The aim here is to find the biaxial strain in the (001) plane that gives MgGa2GeN4 (Pmm2) an in-plane stress of 4.06 GPa, within 0.50 GPa. All runs use PET-MAD-S 1.6, in UPET 0.3.1. Runs are available only at -2, -1, +1 and +2 %.

The first setting is +1 %. It gives 2.24 GPa. So far the value is too low. It is known that more stretching needs more tensile stress. The search therefore moves to +2 %, which gives 4.30 GPa. With this, the target is reached. Two runs were needed in total. Interpolation between the runs puts the exact value of 4.06 GPa at about +1.88 %.